The aim was a band gap of 0.874 eV for Si (diamond), within 0.009 eV, by adjusting the biaxial strain in the (110) plane. All runs were HSE03 calculations in VASP 6.6.1. For the geometries, I used structures that had been relaxed with PBEsol beforehand. I should mention that I'm limited to 0, +0.75, +1.5 and +2.25 %, and runs at any other setting aren't possible.

Starting at +2.25 %, I obtained 0.824 eV. The opening run took the setting at one limit of the range and fell short. Every remaining candidate therefore lay on one side, and +0.75 % came next, giving 0.934 eV.

Fitting a straight line to the last two runs points to about +1.57 %. The run at +1.5 %, as close to that as the settings allow, gave 0.870 eV. That falls within the tolerance, so no further runs were needed.